**Screening of crystals that contain indium by Young's modulus**

This section searches 14 crystals that contain indium for a Young's modulus of 100.58 GPa, with a tolerance of 10.00 GPa. Each candidate is calculated in turn with r2SCAN using VASP. The following table reports the mean nearest-neighbour distance of each candidate from earlier calculations.

| candidate | mean nearest-neighbour distance (Å) |
|---|---|
| AlIn2Sb3 (I-4m2) | 2.76 |
| AlIn2P3 (I-4m2) | 2.47 |
| GaInN2 (Pmc2_1) | 2.00 |
| AlGa2InSb4 (Cm) | 2.68 |
| AlIn2N3 (I-4m2) | 2.04 |
| Al2GaIn3Sb6 (P31m) | 2.71 |
| AlIn2As3 (I-4m2) | 2.56 |
| AlInB2N4 (P-4m2) | 1.74 |
| In2BAsP2 (I-4m2) | 2.35 |
| InAu3 (Cu3Au type) | 2.96 |
| Sc5InN6 (P4/mmm) | 2.24 |
| InS (rock salt) | 2.82 |
| Ga2InP3 (P3m1) | 2.39 |
| GaInAs2 (P3m1) | 2.51 |

For crystals that contain indium, earlier results indicate that the mean nearest-neighbour distance and the Young's modulus mostly move in opposite directions: a larger mean nearest-neighbour distance tends to accompany a smaller value of Young's modulus. The choice of candidates follows this.

The first candidate is Ga2InP3, with a Young's modulus of 119.92 GPa. This result is too high, so the next candidate has a larger mean nearest-neighbour distance: AlIn2P3, with 2.47 Å. It gives 100.77 GPa. This crystal fulfils the condition, which concludes the search.